### Screening crystals that contain rubidium for a chosen minimum direct gap

I looked among 10 crystals that contain rubidium for a minimum direct gap of 1.21 eV, within 0.20 eV. The minimum direct gap was calculated for one candidate after another, with optB88-vdW in VASP. I had relaxed the crystal structures with PBEsol before these calculations. The known mean atomic mass of the candidates is as follows.

```
candidate,structure,mean atomic mass (u)
Rb2Ge2I3Br3,Cm,93.7
Rb2PdCl4,P4/mmm,59.9
RbKPb2I6,P4/mmm,130.0
RbPbI2Br,P4/mmm,125.3
Rb2K3Cl5,C2/m,46.5
CsRbTiF6,P3m1,42.2
CsRbZrF6,P3m1,47.1
CsRbSnF6,P3m1,50.1
RbNaSeO4,P-3m1,35.9
CsRbHfF6,P3m1,56.8
```

I relied on a trend seen in earlier results for crystals that contain rubidium: where the mean atomic mass is higher, the minimum direct gap mostly falls.

I started with CsRbZrF6, which gives 7.09 eV. Since the result is too high, the next candidate has a higher mean atomic mass. I chose RbPbI2Br (125.3 u), which gives 1.31 eV. I therefore take this crystal as the answer to the search, after two runs in total.